Here we go through 9 crystals that contain sulfur, calculating the mean nearest-neighbour distance of one at a time with PBE in VASP 6.6.1, until one reaches 2.36 Å within 0.02 Å. The mean atomic mass is already known for every candidate and is listed below.

| candidate | mean atomic mass (u) |
|---|---|
| CuS (P6_3mc) | 48 |
| SrMgS2 (R-3m) | 44 |
| V4AlS8 (F-43m) | 37 |
| BaPbBiSbS6 (Cm) | 87 |
| Ge2SnS3 (Immm) | 60 |
| Li6CS (P-6m2) | 11 |
| BaCa3S (Pm-3m) | 58 |
| Ti3NiCu2S8 (R-3m) | 42 |
| ScCr2CuS4 (P4/mmm) | 43 |

In earlier results for crystals that contain sulfur, a higher mean atomic mass usually came with a larger mean nearest-neighbour distance. The search makes use of this. The first candidate is SrMgS2, and its mean nearest-neighbour distance comes out as 2.77 Å. The result is above the target. Next is Li6CS, with a lower mean atomic mass of 11 u, which gives 2.16 Å. This is too low, so we go to a crystal with a higher mean atomic mass: Ti3NiCu2S8, whose mean atomic mass is 42 u. It gives 2.31 Å. Too low, so we pick a higher mean atomic mass. For ScCr2CuS4, with 43 u, we get 2.35 Å. This crystal meets the target of 2.36 Å, so the search stops after four runs.